Screening crystals of space group P-43m that contain tellurium for a crystal with a given maximum zone-centre phonon frequency without LO shift

To find a crystal among 10 crystals of space group P-43m that contain tellurium whose maximum zone-centre phonon frequency without LO shift is 223 cm⁻¹, within 8 cm⁻¹, we run PET-OMAD-S calculations in UPET 0.3.1 for one candidate at a time. The table below lists the bulk modulus of each candidate, taken from earlier calculations.

| candidate | bulk modulus (GPa) |
|---|---|
| TaCu3Te4 | 32.46 |
| SrLi3GaTe4 | 30.88 |
| Li3VTe4 | 6.96 |
| Na2Zn3Te4 | 31.82 |
| Zn4Te3Se | 51.49 |
| Na2Ca3Te4 | 18.30 |
| Cd4TeSe3 | 47.52 |
| Zn4TeSe3 | 58.34 |
| Na3VTe4 | 6.42 |
| Hg4TeSe3 | 47.33 |

Earlier results for crystals of space group P-43m that contain tellurium show that those with a higher bulk modulus mostly have a lower maximum zone-centre phonon frequency without LO shift. This guides the choice of the next candidate.

1. We begin with Zn4Te3Se, which gives 190 cm⁻¹.
2. That falls short, so a crystal with a lower bulk modulus is next. For Cd4TeSe3, with a bulk modulus of 47.52 GPa, we find 177 cm⁻¹.
3. Here the rule of thumb fails: Cd4TeSe3 lies further from the target, which shows that the bulk modulus is not the only factor. Since the result is too low, we move to TaCu3Te4, whose bulk modulus of 32.46 GPa is lower. Its result is 220 cm⁻¹.

This is the crystal we wanted, and the search ended after three runs.